Our task is to find the strain along [010] under uniaxial stress for which the uniaxial stress of TaNbAsP (Cm) comes to -5.671 GPa, allowing a deviation of 0.500 GPa. The calculations are done with r2SCAN in VASP. The calculations can only be run at the following settings: -2.4, -1.2, +1.2 and +2.4 %.

A first run at +1.2 % returns 2.251 GPa.

The result so far is too high. Since more stretching needs more tensile stress, the next setting should lie on the side that corrects this, so we ran -1.2 %, which gave -2.892 GPa.

Assuming the result changes linearly through the last two runs, the target lies at about -2.5 %. Using the nearest possible setting, -2.4 %, we obtain -5.642 GPa.

This meets the target within the tolerance, and the search stops here. All together, three runs were made.